### Selection of crystals of space group R3m by minimum direct gap

Among 12 crystals of space group R3m, one is sought whose minimum direct gap equals 0.871 eV, to within 0.070 eV. Candidates are calculated one after another with PBEsol, using the unnamed plane-wave code.

The formation energies of the candidates are known from previous calculations and are given below.

```
candidate   formation energy (eV/atom)
ZnS                              -0.83
GaN                              -0.58
MgZn4O5                          -1.70
AlGaIn2P4                        -0.32
Al7As5P2                         -0.47
CsLiTaNbO6                       -2.50
Al7Sb2As4P                       -0.33
Al2GaInP4                        -0.42
BaMgTi2O6                        -2.96
Cd5Se4S                          -0.58
Zr2AuIrSn2                       -0.78
Sc3AlInN5                        -1.40
```

The choice of candidates rests on earlier findings for crystals of space group R3m, according to which their formation energies and minimum direct gaps mostly vary in opposite directions.

1. For CsLiTaNbO6, the first candidate, the minimum direct gap is found to be 2.802 eV.
2. Because this value is above the target, the next calculation concerns AlGaIn2P4, whose formation energy is higher, at -0.32 eV/atom. It returns 0.904 eV.

This crystal is therefore the one sought, and the search concludes.